Which of 14 films with (11-20) faces has an ionisation energy of 4.533 eV, within 0.100 eV? We calculated the ionisation energy with PBEsol in the unnamed plane-wave code, one candidate at a time.

Values of the band gap from earlier calculations are collected for all candidates in the following table.

```
candidate          crystal structure                     film  band gap (eV)
Al2GaAs2P(11-20)                P3m1                    4.0 Å            1.8
La2MgHfO6(11-20)                 R-3                   11.4 Å            3.8
MgHfIn2O6(11-20)               P-3m1                    3.5 Å            2.1
MgTiO3(11-20)                    R3c                   10.1 Å            2.9
SnPb3O6(11-20)                   R-3                    5.9 Å            1.1
Zn2CdSe2S(11-20)                P3m1                    4.0 Å            2.3
KBiS2(11-20)                    R-3m                    8.2 Å            2.0
Al2TeC(11-20)                    R3m                    7.2 Å            0.8
ZnTe(11-20)                   P6_422                    5.0 Å            1.0
Mg2ZnO3(11-20)                 P-3m1                    6.0 Å            1.4
SrCdSnH2(11-20)                 P3m1                    9.5 Å            0.5
Si3Ge(11-20)                     R3m          9.7 Å, H-capped            0.9
KYF4(11-20)                     R-3m                    8.1 Å            6.5
Sc2AlCu3O6(11-20)                  –  10 Å, Al at the surface            2.2
```

Among films with (11-20) faces, a larger band gap has mostly been found together with a higher ionisation energy in earlier results, and the selection of candidates was guided accordingly.

We began with SrCdSnH2(11-20), for which the ionisation energy is 4.318 eV.

The value lies below the target. The next candidate, Si3Ge(11-20), has a larger band gap of 0.9 eV and gives 4.569 eV.

This crystal thus satisfies the target of 4.533 eV within the tolerance and is the one sought.